**Locating the biaxial strain in the plane normal to [001] that gives ZrO2 (P4_2/nmc) a chosen minimum direct gap**

This brief seeks the biaxial strain in the plane normal to [001] that brings the minimum direct gap of ZrO2 (P4_2/nmc) to 4.41 eV within 0.05 eV, using PBE in the unnamed code. No settings other than -4.02, -1.39, 0, +0.38, +1.95 and +3.48 % are available for calculation.

At 0 %, the first result is 4.13 eV. This lies below the target, and one point gives no direction. A second run at −4.02 % returns 4.42 eV. This is within the tolerance, so the search ends. For exactly 4.41 eV, interpolation between the runs gives a setting of about −3.881 %.